Candidates: 15 crystals of three elements. Target minimum direct gap 5.66 eV ± 0.10 eV. One calculation per candidate, PBEsol, FLEUR. Structures relaxed beforehand with r2SCAN. Table of candidates with mean atomic mass, known in advance:

```json
[
  {"candidate": "ZnCd2Te3 (P3m1)", "mean atomic mass (u)": 112.2},
  {"candidate": "CoCuO2 (R-3m)", "mean atomic mass (u)": 38.6},
  {"candidate": "Mg3ZnO4 (P4/mmm)", "mean atomic mass (u)": 25.3},
  {"candidate": "LiNbO3 (cubic perovskite)", "mean atomic mass (u)": 29.6},
  {"candidate": "MgBe2As2 (P-3m1)", "mean atomic mass (u)": 38.4},
  {"candidate": "HfZnN2 (I4_1/amd)", "mean atomic mass (u)": 68.0},
  {"candidate": "SrCa2As2 (P-3m1)", "mean atomic mass (u)": 63.5},
  {"candidate": "AgBiS2 (R-3m)", "mean atomic mass (u)": 95.2},
  {"candidate": "HfGeO3 (cubic perovskite)", "mean atomic mass (u)": 59.8},
  {"candidate": "LaAlS3 (R-3c)", "mean atomic mass (u)": 52.4},
  {"candidate": "GaBAs2 (R3m)", "mean atomic mass (u)": 57.6},
  {"candidate": "CsGeBr3 (cubic perovskite)", "mean atomic mass (u)": 89.1},
  {"candidate": "MgCdTe2 (P-4m2)", "mean atomic mass (u)": 98.0},
  {"candidate": "KMgP (P4/nmm)", "mean atomic mass (u)": 31.5},
  {"candidate": "MgSiO3 (R3c)", "mean atomic mass (u)": 20.1}
]
```

Earlier results for crystals of three elements show that a higher mean atomic mass mostly goes with a smaller minimum direct gap. This guides the choice of candidates here.

Run 1, CoCuO2: minimum direct gap 0.59 eV. To bring the result up, MgSiO3 is calculated next, with a lower mean atomic mass of 20.1 u. It gives 5.60 eV. That meets the target of 5.66 eV, so this crystal is the one looked for. Stopped after two runs.